Objective: a formation energy of -0.95 eV/atom ± 0.01 eV/atom for HfRhGe (P-62m), reached by adjusting the share of Ge replaced by Si. Method: MACE-MPA-0, run in MACE. Calculations are restricted to the settings 0, 33.3, 66.7 and 100 %.

The initial calculation is made at 100 % and returns -1.05 eV/atom. With 66.7 %, the next run gives -1.00 eV/atom. This follows from the first run, which used the outermost setting and returned a value that was too low, so only one side of the range was left to search. A straight line through the last two runs reaches the target at about 33 %. The nearest available setting, 33.3 %, gives -0.94 eV/atom. This is within tolerance of the target, and the search ends.